Which pressure brings the lattice parameter a of NiCu2Se3 (P-6m2) to a set value?

You vary the pressure for NiCu2Se3 (P-6m2) until its lattice parameter a comes to 3.9695 Å within 0.0030 Å. The calculations run in SevenNet with SevenNet-l3i5. You can run the calculation only at 0, 1.5, 3, 4.5 and 6 GPa.

The first run, at 3 GPa, gives 3.9355 Å. So far the result is too low. We know that pressure usually shortens the lattice parameters. This tells us which side to search, and the next run uses 0 GPa, which gives 3.9707 Å. This lies within the tolerance, so the search stops. Between the runs, the value would hit exactly 3.9695 Å near 0.10 GPa.